**Search of crystals of space group R-3m for a wanted Fermi velocity**

Calculations with PBE in GPAW 26.7.0 were used to find, among 12 crystals of space group R-3m, one whose Fermi velocity is 2.3 ×10⁵ m/s, within 0.1 ×10⁵ m/s. One candidate was calculated at a time. Structural relaxation had been carried out beforehand with PBEsol.

The mean atomic mass is already known for every candidate and is listed below:

| candidate | mean atomic mass (u) |
|---|---|
| TiVSi2 | 38.7 |
| CoNiO2 | 37.4 |
| Ti2CO | 30.9 |
| NbRu | 97.0 |
| HfTiO2 | 64.6 |
| TiTaSi2 | 71.2 |
| TiNbSi2 | 49.2 |
| NbW | 138.4 |
| GaAlSb2 | 85.1 |
| FeCo | 57.4 |
| Fe2SO | 39.9 |
| TaNbSi2 | 82.5 |

Earlier results for crystals of space group R-3m show that those with a higher mean atomic mass mostly have a higher Fermi velocity, and this was used to guide the choice of candidates.

1. First, NbW was calculated, with a result of 4.9 ×10⁵ m/s.
2. To bring the result down, NbRu was taken next, as its mean atomic mass of 97.0 u is lower. It gave 4.3 ×10⁵ m/s.
3. Too high a result was obtained, and the next candidate, HfTiO2, was picked for its lower mean atomic mass of 64.6 u. Its result is 4.0 ×10⁵ m/s.
4. The result exceeded the target, and CoNiO2, whose mean atomic mass was 37.4 u, was chosen for its lower mean atomic mass. It gave 1.5 ×10⁵ m/s.
5. The last two results, joined by a straight line, reach the target at a mean atomic mass of about 46.1 u. The candidate nearest to this, TiNbSi2 (49.2 u), gave 3.6 ×10⁵ m/s.
6. By a linear estimate through the last two results, the target lies at a mean atomic mass of about 41.9 u. Among the remaining candidates, Fe2SO is closest, at 39.9 u, and gave 2.3 ×10⁵ m/s.

This lies within the tolerance, and the search was stopped after six runs, with this crystal as the result.